At what share of S replaced by Se would the density of LiGaS2 (I-42d) reach 2.894 g/cm³, within 0.060 g/cm³? Calculations with HSE06 in the unnamed plane-wave code were used to find out. Only a fixed set of settings was available for the simulations: 0, 25, 50, 75 and 100 %.

The search began at 100 %, which gave 4.160 g/cm³. Since the first run, at one end of the settings, had landed too high, the remaining candidates all lay on one side of it. The calculation at 75 % followed and returned 3.893 g/cm³. That step went the right way but not far enough, so the next run was at 50 %, further on. It gave 3.602 g/cm³. The change was in the right direction but too small, so 25 % was tried next and gave 3.274 g/cm³. Since the last step had not gone far enough, a run at 0 % followed. It gave 2.917 g/cm³. With that, the target of 2.894 g/cm³ was met, and the search stopped.

Each run mentioned above is listed here in the order in which it was done.

```
share replaced (%)	density (g/cm³)
100	4.160
75	3.893
50	3.602
25	3.274
0	2.917
```